# Searching crystals of space group P-3m1 for a target elastic constant C33

In this example we search 10 crystals of space group P-3m1 for an elastic constant C33 of 115.87 GPa, allowing 20.00 GPa, and we calculate the elastic constant C33 of one candidate at a time with MACE-MPA-0 in MACE 0.3.16.

Earlier calculations provide the mean nearest-neighbour distance for each of the candidates, and we collect these values in the table that follows.

<table>
<tr><th>candidate</th><th>mean nearest-neighbour distance (Å)</th></tr>
<tr><td>Zr3C2N</td><td>2.32</td></tr>
<tr><td>Al3Co2</td><td>2.43</td></tr>
<tr><td>WMo3N4</td><td>2.16</td></tr>
<tr><td>CdPb2Se3</td><td>3.00</td></tr>
<tr><td>WMoB4</td><td>1.94</td></tr>
<tr><td>GdScO3</td><td>2.23</td></tr>
<tr><td>Sc5InN6</td><td>2.26</td></tr>
<tr><td>GdY2N3</td><td>2.47</td></tr>
<tr><td>CdPb2S3</td><td>2.88</td></tr>
<tr><td>CdPb2Te3</td><td>3.18</td></tr>
</table>

Earlier results for crystals of space group P-3m1 show that those with a larger mean nearest-neighbour distance mostly have a lower elastic constant C33, and this guides our choice among the candidates. We start with WMo3N4, whose elastic constant C33 comes out as 900.43 GPa. This is too high, so a crystal with a larger mean nearest-neighbour distance is chosen next: CdPb2Te3, with a mean nearest-neighbour distance of 3.18 Å. It gives 64.14 GPa. A linear estimate from the last two results places the target near a mean nearest-neighbour distance of 3.12 Å. Among those left, CdPb2Se3 comes closest with 3.00 Å, and the calculation gives 70.87 GPa. Since the value is too low, the search turns to a smaller mean nearest-neighbour distance, choosing CdPb2S3 (2.88 Å). It gives 83.90 GPa. A straight line through the last two results puts the target at a mean nearest-neighbour distance of about 2.59 Å. Of the crystals left, GdY2N3 comes nearest, with 2.47 Å, and it gives 320.64 GPa. At this point the search can go no further. The rule we have followed, together with what the calculations have shown, puts the mean nearest-neighbour distance of the wanted crystal somewhere between 2.47 Å and 2.88 Å, yet none of the remaining candidates lies there. Of everything computed in the five runs, the value for CdPb2S3 came closest, at 83.90 GPa.